Which of 11 films that contain scandium has an ionisation energy of 5.38 eV, within 0.09 eV? To find out, I calculated the ionisation energy with PBE in CP2K 2026.2 for one candidate after another. I took the crystal structures as relaxed with PBEsol and did not relax them again.

For reference, this table shows the band gap of each candidate from earlier calculations.

| candidate | crystal structure | film | band gap (eV) |
|---|---|---|---|
| ScGa2N3(10-10) | – | 8 Å, Sc at the surface | 1.45 |
| Li2ScInO4(100) | I-4m2 | 8.5 Å | 2.63 |
| Sc2Al3InN6(10-10) | P31m | 14.8 Å | 2.11 |
| La2ScAlO6(11-20) | R-3 | 11.1 Å | 3.75 |
| YSc2In2N5(010) | Immm | 4.7 Å | 1.00 |
| ScAlGaN3(11-20) | P3m1 | 9.7 Å | 1.95 |
| LuScNi2Sb2(11-20) | R3m | 4.3 Å | 0.32 |
| Sc3AlN4(11-20) | R-3m | 6.2 Å | 1.10 |
| Sc2TeSe2(100) | I-4m2 | 8.2 Å | 0.30 |
| Sc2Si2O7(110) | C2/m | 10.2 Å | 4.19 |
| CuScO2(11-20) | P6_3/mmc | 8.0 Å | 2.11 |

For films that contain scandium, the earlier data suggest a pattern: the band gap and the ionisation energy mostly rise together. So when I needed a higher ionisation energy, I looked at candidates with a larger band gap.

I calculated LuScNi2Sb2(11-20) first. The result was 3.56 eV. Since the result was too low, the next candidate needed a larger band gap. I chose Sc2Al3InN6(10-10), with 2.11 eV, and got 4.25 eV. To bring the value up, I turned to a crystal with a larger band gap. That was La2ScAlO6(11-20), at 3.75 eV, which gave 5.94 eV. Since the result was too high, the next candidate needed a smaller band gap. I chose Li2ScInO4(100), with 2.63 eV, and got 5.36 eV. That matches the target of 5.38 eV within the tolerance, which makes this crystal the one sought. The search took four runs.